Locating the thickness of a film with (0001) faces that yields a desired density of states near the Fermi level for Zr (P6/mmm)

The aim is a density of states near the Fermi level of 1.12 states/eV per atom (tolerance 0.02 states/eV per atom) for Zr (P6/mmm), to be reached by varying the thickness of a film with (0001) faces. Calculations use PBE in CP2K. Calculations are available only at 5.2, 8.4, 11.5 and 14.7 Å.

The first run, at 11.5 Å, gives 1.20 states/eV per atom. Too high, but a single point leaves the direction open, so a second run follows at 8.4 Å. It yields 1.36 states/eV per atom. Since the value moved away from the target, the search turns to 14.7 Å, which returns 1.11 states/eV per atom. This value falls inside the tolerance, which concludes the search.

The complete sequence of runs is given in the table below.

\begin{tabular}{lr}
\hline
thickness (Å) & DOS within 0.2 eV of the Fermi level (states/eV per atom) \\
\hline
11.5 & 1.20 \\
8.4 & 1.36 \\
14.7 & 1.11 \\
\hline
\end{tabular}